This entry searches 11 crystals that contain antimony for a density of 4.72 g/cm³ within 0.09 g/cm³. Each candidate is calculated in turn with LDA in SIESTA. The candidates and their mean atomic masses, known in advance:

| candidate | structure | mean atomic mass (u) |
|---|---|---|
| VSbC2 | R3m | 49 |
| AlIn2Sb2As | P3m1 | 96 |
| Li5SbO5 | C2/m | 21 |
| Ga8Sb3As3P2 | P3m1 | 76 |
| AlBSbN | P3m1 | 43 |
| AlGaSbN | R3m | 58 |
| In4Sb2AsP | P3m1 | 101 |
| CoIrSb2O6 | P4mm | 59 |
| PbSb2O6 | P-31m | 61 |
| BiSbSe3 | R3m | 114 |
| BiSb2AsTe4S2 | Cm | 110 |

In earlier results for crystals that contain antimony, those whose mean atomic mass is higher mostly have a higher density. The selection follows this rule, restricted to crystals that contain antimony. First candidate: VSbC2, giving 5.10 g/cm³. This is too high, so a crystal with a lower mean atomic mass is next: AlBSbN, with 43 u. It gives 4.76 g/cm³. The search stops here, since this crystal meets the target. Total: two runs.